At which biaxial strain in the (0001) plane does SnS2 (CdI2 type) reach a density of 4.44 g/cm³, within 0.01 g/cm³? We answer this with r2SCAN+rVV10 calculations in VASP. The available settings are -0.75, 0, +0.75 and +1.5 %, and runs are limited to these.

The first run, at 0 %, gives 4.39 g/cm³. It is known that stretching a crystal usually lowers its density. As the current value is too low, the search moves to -0.75 % and obtains 4.43 g/cm³. The target of 4.44 g/cm³ is thus met within the tolerance after two runs.